Aim of this series: pick out, from 8 films with (110) faces, a crystal with an ionisation energy of 3.6 eV within 0.1 eV, calculating one candidate at a time with SCAN in VASP. The crystal structures had been relaxed with r2SCAN before these calculations. Earlier calculations had given the band gap for every candidate. These values are listed below.

| candidate | crystal structure | film | band gap (eV) |
|---|---|---|---|
| TlI(110) | CsCl type | 14.9 Å | 2.058 |
| SiGeO4(110) | C222_1 | 15.0 Å | 4.948 |
| NbN(110) | I4_1md | 7.1 Å | 0.189 |
| CuInS2(110) | I-42d | 7.8 Å | 0.941 |
| Cd2Sn3O8(110) | C2/m | 10.9 Å | 1.438 |
| SrCl2(110) | fluorite | 7.3 Å | 5.074 |
| PaYO4(110) | I4_1/amd | 7.5 Å | 3.325 |
| CdSnAs2(110) | I-42d | 8.6 Å | 0.776 |

Previous results for films with (110) faces had shown that the ionisation energy was mostly higher where the band gap was larger. This was used to pick candidates. First candidate: Cd2Sn3O8(110). Its ionisation energy came out as 7.0 eV. Too high, so a crystal with a smaller band gap was taken next: NbN(110) (band gap 0.189 eV). It gave 2.8 eV. A linear estimate gave a band gap of about 0.427 eV for the target. Among the remaining crystals, CdSnAs2(110) (0.776 eV) came nearest. It gave 5.1 eV. Stopped the search after three runs. The results and the search rule placed the band gap of the wanted crystal between 0.189 eV and 0.776 eV. No remaining candidate had a band gap in that range. The closest was NbN(110), with 2.8 eV.